This page records a search for the share of Sb replaced by As that brings the mean nearest-neighbour distance of Bi2Sb2Te3Se3 (Cm) to 2.888 Å (tolerance 0.004 Å), using PBE+D3(BJ) as implemented in VASP. Results can be obtained at 0, 25, 50, 75 and 100 %, but not at intermediate or further settings.

The search begins at 0 %, where the result is 2.978 Å. The value from the first run, taken at an end of the range, was too high. Since the search cannot go further in that direction, it proceeds to 50 %, where the value is 2.899 Å. Moving in the same direction, the search continues at 75 %, as the previous step fell short. The result is 2.890 Å. As this lies within the tolerance around the target value, 2.888 Å, the search stops here after three runs.